I looked for the strain along [0001] under uniaxial stress at which NiSb (NiAs type) has a maximum zone-centre phonon frequency without LO shift of 250.0 cm⁻¹, allowing 3.0 cm⁻¹ either way, and used SevenNet-l3i5 in SevenNet for every run. The available settings are -3, -1.5, 0, +1.5 and +3 %. No runs are possible between or beyond these values.

The search began at 0 %, with a result of 234.2 cm⁻¹. The value is too low, and one run alone does not show the direction. A second run at +1.5 % gave 220.4 cm⁻¹.

The last two runs put the target at about -1.7 % on a straight line. At -1.5 %, the nearest available setting, I got 249.3 cm⁻¹. Since this lies within the tolerance, no further runs were needed. The search took three runs in total.